### Al4As3P (R3m): adjusting the biaxial strain in the (0001) plane to match a given density

Let us find the biaxial strain in the (0001) plane at which Al4As3P (R3m) reaches a density of 3.55 g/cm³, to within 0.02 g/cm³. We try settings one at a time, calculating each with UPET at the PET-MAD-S 1.6 level. Only the settings -3, -1.5, 0, +1.5 and +3 % are open to us, so we work with these.

The first run, at 0 %, gives 3.38 g/cm³. So far the result is too low. Here it helps that stretching a crystal usually lowers its density. Following that, we move to -3 %, which gives 3.54 g/cm³. That is close enough to the target of 3.55 g/cm³, and we can stop.